Which of 14 crystals that contain zinc reaches a maximum zone-centre phonon frequency without LO shift of 541.5 cm⁻¹, within 20.0 cm⁻¹? We answer this with WC in SIESTA 5.4.2, calculating one candidate at a time. Earlier calculations supply these values of the mean nearest-neighbour distance for the candidates:

| candidate | structure | mean nearest-neighbour distance (Å) |
|---|---|---|
| ZnCdO2 | P3m1 | 2.043 |
| Zn2Ge | antifluorite | 2.574 |
| Zn2HgTe2Se | P3m1 | 2.625 |
| Zn2Sn | antifluorite | 2.743 |
| Zn3PbTe4 | P-43m | 2.715 |
| ZnNi | P4/mmm | 2.475 |
| Zn2Si | antifluorite | 2.521 |
| ZnPbTeSe | P3m1 | 2.664 |
| ZnHgTeSe | P3m1 | 2.565 |
| ZnSnS2 | R-3m | 2.638 |
| ZnAg3 | Cu3Au type | 2.834 |
| ZnAlSbSe | R3m | 2.531 |
| ZnGeO2 | Pmc2_1 | 1.905 |
| ZnAu2SiS4 | I-4 | 2.264 |

In earlier results, crystals that contain zinc whose mean nearest-neighbour distance is larger mostly show a maximum zone-centre phonon frequency without LO shift that is lower. The choice of candidates relies on this.

First, we calculate Zn2HgTe2Se and obtain 198.5 cm⁻¹.

The result falls short of the target. We pick ZnGeO2, with a smaller mean nearest-neighbour distance of 1.905 Å, and obtain 651.7 cm⁻¹.

A straight line through the last two results puts the target at a mean nearest-neighbour distance of about 2.080 Å. Among the remaining candidates, ZnCdO2 comes nearest (2.043 Å), and it gives 554.9 cm⁻¹.

The result falls within the tolerance of the target, so this crystal is the one sought, found after three runs.